**Going through crystals that contain lithium for one with the wanted elastic constant C11**

Task: among 12 crystals that contain lithium, find one with an elastic constant C11 of 109.66 GPa to within 9.00 GPa. Candidates are calculated one after another with PBE in Quantum ESPRESSO 7.5.

Each candidate's mean nearest-neighbour distance is known from previous calculations and listed below.

```
candidate	mean nearest-neighbour distance (Å)
Li3P (P6/mmm)	2.451
LiNi3C (Pm-3m)	2.033
LiI (rock salt)	3.010
LiBr (wurtzite)	2.553
Li3Cu (Cu3Au type)	2.776
LiScF4 (R-3m)	2.120
LiInSe (P4/mmm)	2.688
RbLiSO4 (P6_3)	1.779
Li3As (P6/mmm)	2.533
LiNbO3 (R3c)	1.925
LiPt (CsCl type)	2.554
Li2SnN2 (P-3m1)	2.112
```

In earlier results for crystals that contain lithium, those with a larger mean nearest-neighbour distance mostly showed a lower elastic constant C11. So we lean on the mean nearest-neighbour distance when choosing.

First candidate: LiNbO3, with an elastic constant C11 of 183.84 GPa. Too high, so we chose LiScF4, with a larger mean nearest-neighbour distance of 2.120 Å. It gives 134.13 GPa. The last result is above the target, so the search moves to a larger mean nearest-neighbour distance. Li3P, with 2.451 Å, gives 78.12 GPa. Stopping the search for now, with the target of 109.66 GPa not reached. Based on the rule behind the search and the results in hand, the crystal would need a mean nearest-neighbour distance in the range 2.120 Å to 2.451 Å, and none of the remaining candidates is in that range. The closest value came from LiScF4: 134.13 GPa.